### Dependence of the volume per atom of BeSe (zinc blende) on strain along [111] under uniaxial stress

The strain along [111] under uniaxial stress at which the volume per atom of BeSe (zinc blende) reaches 17.419 Å³, within 0.020 Å³, is determined from r2SCAN calculations performed with VASP 6.6.1. The accessible settings were limited to -1.5, -0.75, 0, +0.75 and +1.5 %, and no intermediate values were considered.

An initial run at +0.75 % yields 17.332 Å³. The value obtained so far was too low. Since stretching a crystal usually gives it more volume, the search was moved to +1.5 %, where 17.420 Å³ was obtained. With this value, the target of 17.419 Å³ is reached within the tolerance after two runs, and the search was stopped. By interpolating between the calculated points, a value of precisely 17.419 Å³ is expected near +1.491 %.